### Tuning the shear modulus of TaC (rock salt) through the pressure

The task is to find the pressure at which TaC (rock salt) has a shear modulus of 236.8 GPa. A deviation of 0.7 GPa is allowed. Each run uses PBEsol in VASP 6.6.1. Only a fixed set of settings is available. These are 0, 2, 4, 6 and 8 GPa.

We start at 0 GPa. The result is 226.5 GPa. The first run was made at an extreme setting. Its result was too low. That leaves only the settings on one side. The next choice is 4 GPa, which gives 233.3 GPa. By a straight line through the last two points, the target lies at about 6.1 GPa. We run at 6 GPa, the nearest setting. This gives 236.7 GPa. The result agrees with 236.8 GPa within the tolerance. The search ends after three runs.

The table below lists all runs described above, in the order in which they were made.

| pressure (GPa) | shear modulus (GPa) |
|---|---|
| 0 | 226.5 |
| 4 | 233.3 |
| 6 | 236.7 |